Among 8 crystals that contain zinc, a crystal is sought with a minimum direct gap of 2.06 eV, within a tolerance of 0.04 eV. The minimum direct gap of each candidate is calculated in turn with PBE, using GPAW 26.7.0. The geometries were not optimised in this step, having previously been relaxed with LDA. Known values of the mean atomic mass for all candidates are collected in the table below.

| candidate | structure | mean atomic mass (u) |
|---|---|---|
| MgZn3O4 | P3m1 | 35.56 |
| Mg3ZnO4 | P3m1 | 25.29 |
| Zn3BeCd4Te8 | Pm | 104.72 |
| ZnCdSb3I | Cc | 111.66 |
| CaZnO2 | P3m1 | 34.36 |
| YZn3As2P | P-6m2 | 66.55 |
| Mg2Zn3O5 | Cm | 32.47 |
| Cs2Zn2Sb2SeS5 | Cm | 73.28 |

The choice is guided by a trend in earlier results for crystals that contain zinc: those with a higher mean atomic mass mostly show a smaller minimum direct gap.

MgZn3O4 is calculated first and gives 1.27 eV. This result is too low, so a crystal with a lower mean atomic mass is taken next: Mg3ZnO4, with a mean atomic mass of 25.29 u. It gives 2.19 eV. The last two results, joined by a straight line, point to a mean atomic mass of about 26.74 u. This is best matched among the remaining candidates by Mg2Zn3O5 (32.47 u), for which the value is 1.68 eV. On the basis of the results obtained so far and the criterion that guided the search, the desired crystal would be expected to have a mean atomic mass between 25.29 u and 32.47 u. None of the remaining candidates falls within this interval, and the search therefore ends without a match. The closest result was that of Mg3ZnO4, at 2.19 eV.